### Selecting from films with (010) faces by ionisation energy

We look among 16 films with (010) faces for one whose ionisation energy equals 6.25 eV to within 0.10 eV. Each candidate in turn receives an LDA calculation in CP2K. We take the crystal structures from relaxations carried out beforehand with r2SCAN.

The following table gives, for every candidate, the band gap known from earlier calculations.

| candidate | crystal structure | film | band gap (eV) |
|---|---|---|---|
| Cd3Te2Se(010) | Imm2 | 13.5 Å | 0.97 |
| Ti2N2O(010) | Cc | 7.7 Å | 1.62 |
| Sc4AlInN6(010) | C2/m | 14.0 Å | 0.55 |
| CdBiS2Br(010) | C2/m | 8.0 Å | 1.67 |
| Al2GaInSbAs3(010) | Cm | 4.2 Å | 1.66 |
| Al2AsN(010) | Cm | 3.6 Å | 2.38 |
| GaIn2Sb3(010) | Imm2 | 13.5 Å | 0.25 |
| V2Mn2O7(010) | C2/m | 12.8 Å | 0.45 |
| BiSeI(010) | Pnma | 4.2 Å | 1.87 |
| TlAgSe(010) | Pnma | 11.5 Å | 0.88 |
| InAgS2(010) | Pna2_1 | 8.2 Å | 1.17 |
| NaCdSb(010) | Pnma | 9.4 Å | 0.25 |
| Al2Ga3InSb6(010) | Cm | 19.7 Å | 0.42 |
| Sc5GaN6(010) | C2/m | 9.4 Å | 0.87 |
| Sc3AlN4(010) | C2/m | 7.7 Å | 0.55 |
| LaCO(010) | C2/m | 4.0 Å | 3.52 |

Earlier results for films with (010) faces show that those with a larger band gap mostly have a higher ionisation energy. This guides the choice of candidates.

We begin with Al2Ga3InSb6(010), which gives 4.72 eV. Since the result falls short of the target, the next candidate has a larger band gap. We take BiSeI(010) (1.87 eV) and find 6.16 eV. The crystal therefore satisfies the condition, and the search stops here.